## Which of the crystals of four elements has the wanted maximum zone-centre phonon frequency without LO shift

We search 13 crystals of four elements for one whose maximum zone-centre phonon frequency without LO shift equals 258.5 cm⁻¹ within 20.0 cm⁻¹. Each candidate in turn gets a calculation with SevenNet-l3i5 in SevenNet.

The table below lists the mean nearest-neighbour distance of every candidate, taken from earlier calculations.

```
candidate    structure  mean nearest-neighbour distance (Å)
Fe2RuSbO6           R3                                 2.05
YAuSO             P3m1                                 2.23
Cd3PbTe2Se2         Pm                                 2.79
SiGe2PbO8           P2                                 1.85
Ni2RuMo3Si3       P3m1                                 2.39
GaNiCuPd         F-43m                                 2.57
Ga6Sb3As2P        P31m                                 2.49
Ca4TaPS8          C2/m                                 2.50
TaSn2BiO6        Fm-3m                                 2.22
DyBi2O4F        P4/mmm                                 2.38
HfNbPb2O6       P4/mmm                                 2.23
Hf2SiGeO8         C2/m                                 1.88
Sr3NbInO7         I4mm                                 2.15
```

Earlier results for crystals of four elements show that those with a larger mean nearest-neighbour distance mostly have a lower maximum zone-centre phonon frequency without LO shift, and this guides the choice of the next candidate. The search starts with HfNbPb2O6, whose maximum zone-centre phonon frequency without LO shift comes out as 623.2 cm⁻¹. A larger mean nearest-neighbour distance should bring the value down, so we try Cd3PbTe2Se2 (2.79 Å) and find 163.8 cm⁻¹. A linear estimate gives a mean nearest-neighbour distance of about 2.67 Å. GaNiCuPd comes nearest among the remaining candidates, with 2.57 Å, and its result is 201.3 cm⁻¹. Since the value is too low, we choose Ca4TaPS8, with a smaller mean nearest-neighbour distance of 2.50 Å. The calculation gives 379.5 cm⁻¹. The search ends here without a match. The results so far, together with the rule that guides the search, place the wanted crystal at a mean nearest-neighbour distance between 2.50 Å and 2.57 Å, but none of the untried candidates falls in that range. The closest result is that of GaNiCuPd, at 201.3 cm⁻¹.